To find the biaxial strain in the (0001) plane that brings the strain normal to the plane of SiC (wurtzite) to 0.125 %, within a tolerance of 0.030 %, a sequence of rSCAN calculations was run with GPAW. Only the settings -1.5, -0.75, +0.75 and +1.5 % are accessible to the calculations, which restricts the comparison to these points.

The first run, at +0.75 %, gives −0.129 %. The result so far was too low, and since a crystal that is stretched in a plane usually gets thinner across it, the next run used −1.5 %, which gave 0.274 %. Linear estimation from the two most recent results places the target near −0.67 %. The closest setting on offer is −0.75 %, where the result is 0.134 %. The result is therefore close enough to the target, and the search concluded after three runs.